I want to find the biaxial strain in its plane at which Bi2Te3 (single layer) has a minimum direct gap of 1.468 eV, to within 0.004 eV. The runs use r2SCAN in VASP. Before these calculations, all structures were relaxed with PBEsol. The calculations can be set up at -1, 0, +1 and +2 %, and at no other settings.

At 0 % the result is 1.493 eV.

That is higher than wanted. A second run at +1 %, to find the direction, gives 1.467 eV. This lies within the tolerance of the target, so the search ends here.